This search looks for the thickness of a film with (110) faces that brings the surface energy of BeSiAs2 (I-42d) to 1.005 J/m², to within 0.001 J/m², using PBEsol calculations in VASP. Only the settings 3.8, 7.5, 11.3 and 15.1 Å are supported for runs.

At 3.8 Å, the first run yields 0.816 J/m². With the first run at an end of the range and its value too low, only one direction is left to explore. The workflow continues with 7.5 Å: 0.999 J/m². Not far enough yet, so the search continues in the same direction to 11.3 Å, which gives 1.002 J/m². The direction was right, the step too small. Continuing to 15.1 Å gives 1.005 J/m². The result matches the target 1.005 J/m² within the tolerance, so no further runs are needed.